To find a bulk modulus of 196.6 GPa, within 7.0 GPa, among 13 crystals that contain carbon, we evaluate the candidates one at a time with PET-OMat-S in UPET 0.3.1. Earlier calculations give the formation energy of each candidate, as the table below lists.

| candidate | structure | formation energy (eV/atom) |
|---|---|---|
| ZrNbCN | P3m1 | -1.0528 |
| ZrSi5SnC5 | P3 | 0.3090 |
| TiWCN | P3 | -0.5558 |
| NbSi3C4 | Cmmm | 0.4570 |
| Ge5C3 | P-43m | 0.5727 |
| Ti12Si4BC | P-62m | -0.6336 |
| TaWMoC2 | R3m | -0.1589 |
| ZrAl2W3C2 | P3m1 | -0.2077 |
| Al5Ga5C6N2 | P3m1 | -0.0531 |
| Li3NiC4 | Immm | 0.1257 |
| GeSn2C | Cm | 0.5723 |
| Hf2VC3 | C2/m | -0.7419 |
| ZrV2C | Cmcm | -0.3318 |

Earlier results for crystals that contain carbon show that those with a higher formation energy mostly have a lower bulk modulus, and this guides the choice of the next candidate. We begin with ZrSi5SnC5 and obtain 156.2 GPa. Too low, so we pick a crystal with a lower formation energy. The choice is Al5Ga5C6N2, at -0.0531 eV/atom, which gives 144.9 GPa. For Al5Ga5C6N2, the value moves the wrong way despite its formation energy, which shows the limits of the rule of thumb. The search continues. To raise the result, the next candidate is ZrV2C, whose formation energy of -0.3318 eV/atom is lower. It gives 191.7 GPa. With this result, the search has found the crystal it looks for.